## Finding the biaxial strain in the (001) plane at which GeSnTeSe (Amm2) reaches a chosen density

For GeSnTeSe (Amm2), the question is what biaxial strain in the (001) plane gives a density of 6.583 g/cm³, within 0.010 g/cm³. Runs at different settings were calculated in GPAW with PBEsol. Calculations can only be carried out at the following settings: -2.25, -1.5, -0.75 and 0 %.

The search starts at 0 %, where the result is 6.302 g/cm³. The current result is too low. From physics it is known that stretching a crystal usually lowers its density. Following this, the next run used −1.5 % and gave 6.491 g/cm³. The last two results suggest, using a straight line, that the target lies at about −2.23 %. The run at −2.25 %, the nearest available setting, gives 6.589 g/cm³. This is within the tolerance of the target, so the search ends here.

The following table gathers every run from this section, listed in the order they were made.

| strain (%) | density (g/cm³) |
|---|---|
| 0 | 6.302 |
| −1.5 | 6.491 |
| −2.25 | 6.589 |